Problem: which of 12 crystals that contain aluminium has a density of states at the Fermi level of 0.53 states/eV per atom, within 0.02 states/eV per atom? The density of states at the Fermi level is calculated with r2SCAN in the unnamed plane-wave code, one candidate at a time. The mean atomic mass is already known for each candidate and is listed below.

```
candidate    structure  mean atomic mass (u)
ZnAlCuSb2         Pmmm                 79.89
TaAlW            P-6m2                130.59
Al2CuAg           P2/m                 56.34
Al2GaBSbAs5        R3m                 63.09
ZnAlCuP2          Pmmm                 43.57
AlGaSbN           P3m1                 58.12
NbAlMo2        Heusler                 77.95
ZnAlCuBi2         Pmmm                114.77
AlP          rock salt                 28.98
La2AlRuO6       P4/mmm                 50.19
TiAlW            P-6m2                 86.23
La2AlFeO6       P4/mmm                 45.66
```

In earlier results for crystals that contain aluminium, the mean atomic mass and the density of states at the Fermi level mostly rise together: a higher mean atomic mass, a higher density of states at the Fermi level. This trend guides the search among the candidates.

AlGaSbN is calculated first and gives 0.31 states/eV per atom. Since the value is below the target, we move to a higher mean atomic mass and take ZnAlCuSb2, whose mean atomic mass is 79.89 u. The result is 0.38 states/eV per atom. A line through the last two points meets the target at a mean atomic mass of about 126.54 u. TaAlW, with 130.59 u, lies closest and yields 0.54 states/eV per atom. This is the crystal that was looked for. The search took three runs.